The target for Bi2Te3 (R-3m) is a density of 7.261 g/cm³, within 0.004 g/cm³. The setting to find is the share of Te replaced by Se, and rVV10 calculations in the unnamed plane-wave code are used for it. Calculations can be done at 0, 33.3, 66.7, 83.3 and 100 % and at no other setting.

We start at 33.3 % and get 7.299 g/cm³.

The value is above the target. To see which way the setting acts, we try 83.3 % and get 7.268 g/cm³.

Going by a straight line through the last two results, the target should be near 95 %. At 100 %, the nearest setting, we get 7.259 g/cm³.

Close enough to the target of 7.261 g/cm³. The search ends after three runs.